We look for the share of Te replaced by Se that brings the density of MgZnTe2 (P3m1) to 4.286 g/cm³, to within 0.020 g/cm³, calculating with PBEsol in VASP. Only the settings 0, 16.7, 66.7, 83.3 and 100 % were available for the calculations.

The first run, at 0 %, gives 4.677 g/cm³. Our first run used the outermost setting there is, and the value it gave is too high. That leaves just one side to explore, so we move on to 16.7 %, which yields 4.630 g/cm³. That moved in the right direction, though not far enough. The next run is further on, at 66.7 %, with 4.435 g/cm³. The direction was right, the step too small. At 83.3 %, further on, the result is 4.345 g/cm³. A linear estimate from the last two runs puts the target near 94 %, so we run at 100 %, the closest setting available, and get 4.238 g/cm³. Neither 83.3 % nor 100 % brings the result within the tolerance, although the target of 4.286 g/cm³ lies between the two, and no setting sits between them. The best we can do is 100 %, which gives 4.238 g/cm³. Drawing a straight line between the two results, the target would be reached at about 93 %.